# Tuning the density of GaInAsP (Pmm2) by strain along [010] under uniaxial stress

The aim is to find the strain along [010] under uniaxial stress at which the density of GaInAsP (Pmm2) reaches 4.834 g/cm³, within 0.006 g/cm³. This is determined by calculations with PBE in VASP. Runs are restricted to the settings -1.2, 0, +1.2 and +2.4 %.

The initial run is made at 0 % and gives 4.821 g/cm³. At this stage the result was too low. It is known that stretching a crystal usually lowers its density. Accordingly, the search moved to -1.2 %, where the calculated value was 4.851 g/cm³. For 0 % the result was 4.821 g/cm³, the closest obtained to the target of 4.834 g/cm³. It nevertheless lies outside the tolerance, as does the result for the other neighbouring setting, and no setting between -1.2 % and 0 % is available. Linear interpolation between them gives about -0.5 %.